For Zn2SeS (Pmn2_1) we are looking for the biaxial strain in the (010) plane that gives a mean nearest-neighbour distance of 2.354 Å, with a tolerance of 0.001 Å. The calculations use PET-OMAD-S in UPET. The settings we can run are -0.8, 0, +0.8 and +1.6 %, and those are the only ones available to us.

At 0 %, our first calculation comes out at 2.348 Å. Here the physics tells us where to go: stretching a crystal usually moves its atoms apart. Our value is too low, so we step to +1.6 % and get 2.360 Å. If we draw a straight line through the last two points, it hits the target near +0.80 %. So we run at +0.8 %, the closest available setting, and get 2.354 Å. That falls within the tolerance, so we are done.